### Finding the biaxial strain in the (0001) plane that gives B2SbAs (P3m1) the wanted band gap

I want to know at which biaxial strain in the (0001) plane the band gap of B2SbAs (P3m1) comes to 1.176 eV, within 0.004 eV. To find out, I run HSE06@PBE calculations in GPAW. For the structures themselves I relied on a prior relaxation with PBE. For this question, I am limited to -2.4, -1.6, -0.8 and 0 %.

A run at 0 % comes first, and it yields 1.186 eV. My first run used a setting at the end of the range, and its value came out too high. Only settings on one side remain, so I try -0.8 % next, which gives 1.167 eV. Neither -0.8 % nor 0 % gives a result within the tolerance, although the target of 1.176 eV lies between them and no setting is available in between. The closest is -0.8 % with 1.167 eV. Interpolating linearly, I estimate that the target is reached at about -0.42 %.